Volume per atom of MgZn3O4 (P3m1) as a function of biaxial strain in the (10-10) plane

For MgZn3O4 (P3m1), the biaxial strain in the (10-10) plane is sought at which the volume per atom equals 11.668 Å³, within 0.009 Å³. Calculations with rigid-ion Morse, carried out in LAMMPS 22 Jul 2025, provide the answer. The available settings are restricted to -1.5, -1, -0.5 and 0 %, and no intermediate values can be computed.

The search begins at 0 %, where the value obtained is 11.735 Å³. The next run uses -0.5 % and gives 11.690 Å³. This setting was chosen because the value so far was too high, and stretching a crystal usually gives it more volume.

Although the change moved toward the target, it fell short, so the search proceeds further, to -1 %. The result there is 11.644 Å³. The target of 11.668 Å³ lies between the results for the neighbouring settings -1 % and -0.5 %, but neither result is within the tolerance. The closer of the two is -0.5 %, with 11.690 Å³. A straight line between the two results reaches the target at about -0.74 %.

A complete list of the runs, arranged in the order in which they were made, is given below.

```
strain (%),volume per atom (Å³)
0,11.735
-0.5,11.690
-1,11.644
```